We search 15 crystals of space group P4/mmm that contain platinum for one with a density of states near the Fermi level of 1.06 states/eV per atom within 0.04 states/eV per atom, calculating the density of states near the Fermi level with PBEsol in VASP 6.6.1 for one candidate at a time. For each candidate, the volume per atom is known from earlier calculations and appears in the table below.

```
candidate,volume per atom (Å³)
Pt2SeO,14.968
Co2NiPt,11.705
AlNi6Pt,11.271
NbCu2Pt,14.127
NbPtRu2,14.515
MnFePt2,13.585
Fe5Co2Ni2Pt,11.487
Al4CoNiPt2,12.999
Co6PdPt,11.643
AlInPt5,16.042
TaPtSi2,14.386
Al3Pt,15.301
NiPt2Ru,13.521
Zr2CuPt,17.479
Co3PdPt2,12.837
```

Among crystals of space group P4/mmm that contain platinum, a larger volume per atom mostly goes with a lower density of states near the Fermi level in earlier results. We use this trend to choose the next candidate.

1. We start with Al4CoNiPt2, whose density of states near the Fermi level comes out at 0.44 states/eV per atom.
2. The value falls short of the target, and we choose Fe5Co2Ni2Pt, whose volume per atom is smaller at 11.487 Å³. It gives 1.13 states/eV per atom.
3. The last two results place the target at a volume per atom of about 11.640 Å³ on a straight line. Nearest among the remaining crystals is Co6PdPt (11.643 Å³), which gave 1.16 states/eV per atom.
4. For Co6PdPt, the value departs from the target instead of approaching it, so volume per atom only partly guides the choice. We proceed with further candidates. To bring the value down, we select Co2NiPt, whose volume per atom of 11.705 Å³ is larger, and obtain 1.04 states/eV per atom.

We reach the target with Co2NiPt, at 1.04 states/eV per atom, after four runs in total.